Exercise: which of 9 crystals of space group Pna2_1 that contain oxygen has a band gap of 4.7 eV, within 0.1 eV? The band gap is calculated one candidate at a time with PBE in Quantum ESPRESSO 7.5. The mean atomic mass is already known for each candidate:

```
candidate  mean atomic mass (u)
GaCuO2                     41.3
SiO2                       20.0
LiGaO2                     27.2
GaInO3                     46.5
TiZnO3                     32.2
LaTiTaO6                   51.5
RbAlO2                     36.1
Al2O3                      20.4
NaGaO2                     31.2
```

Among crystals of space group Pna2_1 that contain oxygen, a higher mean atomic mass mostly goes with a smaller band gap, according to earlier results. The search uses this rule.

A first calculation, for TiZnO3, yields a band gap of 2.8 eV.

The result falls short of the target. We therefore choose SiO2, whose mean atomic mass is lower (20.0 u), and obtain 5.6 eV.

Linear estimate from the last two points: a mean atomic mass of about 23.9 u. The closest remaining candidate is LiGaO2, at 27.2 u, which gives 3.2 eV.

A linear estimate based on the last two runs points to a mean atomic mass of about 22.7 u. Al2O3, at 20.4 u, is the nearest remaining choice and gives 4.8 eV.

The result meets the target of 4.7 eV, so this is the crystal that was looked for.